Problem: among 8 crystals of space group P31m, find one with a band gap within 0.1 eV of 1.2 eV. Method: LDA, in GPAW 26.7.0, calculating one candidate after another. The crystal structures used here had been relaxed beforehand with PBE. The mean atomic mass is already known for every candidate, as listed below.

| candidate | mean atomic mass (u) |
|---|---|
| Ti3Ta3Si2B | 84 |
| NaLi2Cu3Cl6 | 37 |
| Ga6As3P2N | 60 |
| Zn5BeO6 | 36 |
| Al5GaAs3P3 | 44 |
| Ge6Sn3Te3SeS5 | 79 |
| Al6As3P2N | 39 |
| In6As3P2N | 82 |

Since earlier results for crystals of space group P31m show the band gap mostly falling as the mean atomic mass rises, we choose candidates with this in mind.

For the first candidate, Al6As3P2N, we obtain a band gap of 0.6 eV.

The result is below the target. The next candidate should have a lower mean atomic mass, so we take Zn5BeO6 (36 u) and obtain 1.2 eV.

That matches the target of 1.2 eV, and the search is complete.